## Step by step: matching a target band gap among crystals of three elements

We have 13 crystals of three elements, and we want to find one with a band gap of 6.458 eV, within 0.200 eV. The band gap is calculated with B3LYP in VASP, one candidate at a time. The atomic positions and cell shapes come from an earlier relaxation with PBE. The following table gives the mean atomic mass of each candidate. These values are known before the search begins.

| candidate | structure | mean atomic mass (u) |
|---|---|---|
| K2BrCl | P4/mmm | 48 |
| Sc2Si2O7 | C2/m | 23 |
| Rb3PBr6 | Fm-3m | 77 |
| PbZrO3 | cubic perovskite | 69 |
| SiGeO4 | P2_12_12 | 27 |
| Y2TiO5 | Cmcm | 38 |
| Ga3InAs4 | P-43m | 78 |
| ZnCdO2 | P-4m2 | 52 |
| BiVO4 | I4_1/amd | 54 |
| Sc2GeTe4 | I-4m2 | 96 |
| Ge2TeSe | R-3m | 88 |
| CeTeO | half-Heusler | 95 |
| GaIn3As4 | P-43m | 89 |

Earlier calculations on crystals of three elements show a trend that guides our choice: crystals of this kind with a higher mean atomic mass mostly have a smaller band gap.

First we take CeTeO, for which the band gap is 1.789 eV. Since the value is too low, a crystal with a lower mean atomic mass is chosen next. This is K2BrCl, with 48 u, and it gives 6.115 eV. Joining the last two results with a straight line points to a mean atomic mass near 44 u. We choose Y2TiO5, whose mean atomic mass of 38 u is closest, and get 5.028 eV. With Y2TiO5, the value went the wrong way, even though the rule of thumb suggested otherwise. This shows that the mean atomic mass alone does not decide the result. The search goes on. Since the value is too low, a crystal with a lower mean atomic mass is chosen next. This is Sc2Si2O7, with 23 u, and it gives 6.477 eV. This lies close enough to 6.458 eV, so the search ends with this crystal after four runs.